AlInAs2 (P-4m2): volume per atom as a function of strain along [110] under uniaxial stress

The question is at which strain along [110] under uniaxial stress the volume per atom of AlInAs2 (P-4m2) reaches 25.327 Å³, within 0.009 Å³. Calculations with PBEsol in GPAW 26.7.0 answer it. The permitted settings are -0.8, 0, +0.8 and +1.6 %. Runs at other settings are not possible.

Run one is at -0.8 %. It gives 25.268 Å³.

The result up to now is too low. The relevant fact is that stretching a crystal usually gives it more volume. This points toward +0.8 %. At +0.8 % the value is 25.389 Å³.

Drawing a straight line through the last two results gives about -0.02 %. The closest setting available is 0 %. It yields 25.330 Å³.

This value counts as a match for the target of 25.327 Å³. The search ends here.